# Search among films with (11-20) faces for a target electron affinity

Candidates: 12 films with (11-20) faces. Wanted: an electron affinity of 3.92 eV, allowing 0.07 eV. Each is calculated in turn with rev-vdW-DF2 in VASP. Structures were relaxed beforehand with r2SCAN. Previously calculated band gap per candidate:

| candidate | crystal structure | film | band gap (eV) |
|---|---|---|---|
| ZnCdO2(11-20) | P3m1 | 10.1 Å | 0.635 |
| InSb(11-20) | wurtzite | 6.9 Å | 0.675 |
| In2AsP(11-20) | R3m | 10.6 Å | 0.748 |
| Ca2TeSe(11-20) | R3m | 9.5 Å | 2.219 |
| GaInP2(11-20) | P3m1 | 8.0 Å | 1.630 |
| GeC5(11-20) | P3m1 | 8.3 Å | 0.503 |
| Si2Ge3Sn(11-20) | P3m1 | 8.1 Å, H-capped | 1.129 |
| CdGeO3(11-20) | R-3c | 5.3 Å | 1.201 |
| Ga3AlAs4(11-20) | P3m1 | 10.0 Å | 1.276 |
| AlGa2As3(11-20) | P3m1 | 10.0 Å | 0.792 |
| Si3GeSn2(11-20) | P3m1 | 8.2 Å, H-capped | 0.995 |
| ZnCdSe2(11-20) | P3m1 | 8.3 Å | 1.646 |

Within films with (11-20) faces, earlier results suggest that a larger band gap mostly means a smaller electron affinity. Candidates picked with that in mind.

Started with Ca2TeSe(11-20). Its electron affinity comes out at 3.09 eV.

That is below the target. Moved to a smaller band gap with GaInP2(11-20), at 1.630 eV. Result: 3.95 eV.

Match found: this is the crystal that was looked for. Search closed.